Here is how I searched the 13 crystals of space group I4mm that contain oxygen for one with a density of 5.99 g/cm³, to within 0.10 g/cm³. Each density was calculated separately with CHGNet 0.3.0 in the chgnet package.

The mean atomic mass, which did not need calculating, is given for each candidate in the table below.

| candidate | mean atomic mass (u) |
|---|---|
| NbMoO5 | 38.41 |
| Sr3ZrHfO7 | 53.71 |
| BaSrTi2O6 | 41.67 |
| LaScCuO4 | 44.49 |
| Sr2ZrTi2SnPb2O12 | 54.36 |
| WGeO5 | 48.07 |
| RbLaTiO4 | 48.03 |
| ZrMoO5 | 38.17 |
| W3MoO12 | 52.47 |
| WPbO5 | 67.29 |
| BaLaGaO4 | 58.57 |
| TiWO5 | 44.53 |
| Sr3HfTiO7 | 50.10 |

Among crystals of space group I4mm that contain oxygen, a higher mean atomic mass has mostly gone with a higher density in earlier results, which helped decide which candidate to try.

The search began with BaSrTi2O6, at 5.35 g/cm³. To bring the value up, the next candidate needed a higher mean atomic mass, so I took TiWO5 (44.53 u), which gave 4.17 g/cm³. TiWO5 did not behave as the rule of thumb suggested and moved the result away from the target. Evidently the mean atomic mass is not the whole story, and I kept going. Since the result was below the target, I moved to BaLaGaO4, with a higher mean atomic mass of 58.57 u, and got 6.68 g/cm³. On a straight line through the previous two points the target falls at a mean atomic mass of about 54.71 u. Taking the nearest candidate left, Sr2ZrTi2SnPb2O12 (54.36 u), gave 6.67 g/cm³. Since the result was above the target, I moved to Sr3HfTiO7, with a lower mean atomic mass of 50.10 u, and got 5.86 g/cm³. A straight line through the last two results puts the target at a mean atomic mass of about 50.78 u. Of the crystals left, W3MoO12 comes nearest, at 52.47 u, and it gave 6.01 g/cm³. That makes this crystal the one being looked for, and the search stops here.